The aim is to find the share of Se replaced by S that brings the formation energy of SnSe2 (I-42d) to -0.411 eV/atom, to within 0.002 eV/atom. Calculations use r2SCAN in the unnamed plane-wave code. Any run has to use one of 0, 25, 50, 75 and 100 %.

We start at 100 % and obtain -0.437 eV/atom. Because the first run already sat at one end of the range and came out too low, the search can only move to one side. With 50 %, the result is -0.410 eV/atom. With -0.410 eV/atom at 50 %, the target of -0.411 eV/atom is met after two runs.